# Searching crystals of three elements for a chosen maximum zone-centre phonon frequency without LO shift

This search goes through 11 crystals of three elements to find a maximum zone-centre phonon frequency without LO shift of 581.5 cm⁻¹, within 20.0 cm⁻¹. One candidate is calculated at a time, using MACE-MPA-0 in MACE. For each candidate, the volume per atom is already known from previous calculations. The table lists these values.

```
candidate,structure,volume per atom (Å³)
Sn4SeS7,R3m,24.33
La4P2Se3,P-6m2,31.89
TaAlB4,Pmmm,8.86
Li2CuSb,Heusler,16.00
VMoP2,Imm2,13.55
NaBiSe2,R3m,35.32
AlNiCu,Pmmm,14.79
Ti2GeO6,C2,18.18
Ta2NbRu3,P4/mmm,16.15
Fe2Co2N,P4/mmm,10.51
CoCu2Pt,Pmmm,12.83
```

The search relies on a trend seen in earlier results for crystals of three elements. Those with a larger volume per atom mostly have a lower maximum zone-centre phonon frequency without LO shift. The first candidate is Sn4SeS7. Its maximum zone-centre phonon frequency without LO shift comes out as 309.6 cm⁻¹. Too low. The search moves to a smaller volume per atom and takes AlNiCu (14.79 Å³). Its result is 367.8 cm⁻¹. That is too low, so the next candidate has a smaller volume per atom: TaAlB4, with 8.86 Å³. It gives 815.0 cm⁻¹. A straight line through the last two results reaches the target at a volume per atom near 11.96 Å³. Next is CoCu2Pt, closest at 12.83 Å³, which gives 221.5 cm⁻¹. The last two results, on a straight line, point to a volume per atom of about 10.42 Å³. Among those left, Fe2Co2N is closest with 10.51 Å³. Its result is 594.8 cm⁻¹. This crystal meets the target, which ends the search after five runs.